### Matching a wanted Young's modulus among crystals that contain aluminium

The question is which of 11 crystals that contain aluminium has a Young's modulus of 95.35 GPa, within 10.00 GPa. The Young's modulus is calculated with PBEsol in VASP 6.6.1, for one candidate at a time. For each candidate, the volume per atom is already known from earlier calculations. The following table gives these values.

| candidate | structure | volume per atom (Å³) |
|---|---|---|
| AlRh2Mo | P4/mmm | 13.70 |
| TiAl | I4_1/amd | 15.97 |
| AlRu | P2_13 | 13.71 |
| Al2InP2N | P3m1 | 18.46 |
| AlGaInAs3 | Cm | 24.46 |
| AlBSbN | R3m | 14.43 |
| Al3Ga2BAs6 | P31m | 21.07 |
| ScAlGaN3 | I4mm | 9.77 |
| Y2AlGaO6 | P-6m2 | 11.98 |
| Al2NiRh | P4/mmm | 12.48 |
| AlGaCu2O4 | R-3m | 10.43 |

The choice is guided by earlier results. For crystals that contain aluminium, those with a larger volume per atom mostly show a lower Young's modulus.

The search starts with AlRh2Mo. It gives 360.79 GPa. This is too high. So the next candidate should have a larger volume per atom. It is AlGaInAs3, with a volume per atom of 24.46 Å³. It gives 90.22 GPa. This crystal is the one sought. The search took two runs.